# GaIn3Se4 (P3m1): strain along [11-20] under uniaxial stress required for a target band gap

We seek the strain along [11-20] under uniaxial stress at which the band gap of GaIn3Se4 (P3m1) reaches 0.283 eV within 0.010 eV, using calculations with PBE+D3(BJ) in SIESTA. The accessible settings are limited to -1, 0, +1 and +2 %.

Starting at +2 %, the result is 0.223 eV. With the first run at an end of the range and its value too low, the remaining candidates all lie on one side. 0 % comes next and yields 0.355 eV. A straight line through the last two runs reaches the target at about +1.1 %. The nearest available setting, +1 %, gives 0.288 eV. This meets the target within tolerance, which ends the search.